**Screening crystals of three elements for a given formation energy**

We search 12 crystals of three elements for a formation energy of -0.8062 eV/atom, within 0.1000 eV/atom, calculating one candidate at a time with PBEsol in the unnamed code. Earlier calculations give the mean nearest-neighbour distance of each candidate:

| candidate | mean nearest-neighbour distance (Å) |
|---|---|
| Ni4SiGe3 (Pm) | 2.308 |
| Sr2MoO4 (I4/mmm) | 2.115 |
| CoNi2Ru (C2/m) | 2.489 |
| Mn3Co2Ni7 (P2/m) | 2.447 |
| ZrTiGe2 (P-6m2) | 2.751 |
| MgMnGe (P4/nmm) | 2.556 |
| PdWSi (half-Heusler) | 2.527 |
| Al2SbAs (Pmn2_1) | 2.507 |
| HfGeO4 (C2/m) | 1.841 |
| AlIn4P5 (R3m) | 2.486 |
| V3Ni4Si (Pm) | 2.394 |
| Mg4Al3In (R-3m) | 3.002 |

Within crystals of three elements, earlier results link a larger mean nearest-neighbour distance to a higher formation energy in most cases. This points the search to the next candidate.

The first candidate is MgMnGe, with a formation energy of -0.2139 eV/atom. The result is above the target. We turn to V3Ni4Si, whose mean nearest-neighbour distance is smaller at 2.394 Å, and obtain -0.2605 eV/atom. To lower the result, we choose Ni4SiGe3, whose mean nearest-neighbour distance of 2.308 Å is smaller. The calculation gives -0.4204 eV/atom. The last two results, joined by a straight line, reach the target at a mean nearest-neighbour distance of about 2.101 Å. Next comes Sr2MoO4, the closest left at 2.115 Å, which gives -2.5878 eV/atom. No crystal meeting the condition was found in four runs. Taken together with the guiding rule, the results narrow the wanted mean nearest-neighbour distance to the interval between 2.115 Å and 2.308 Å. The untried candidates all lie outside it, so the search ends. The closest value obtained was -0.4204 eV/atom, for Ni4SiGe3.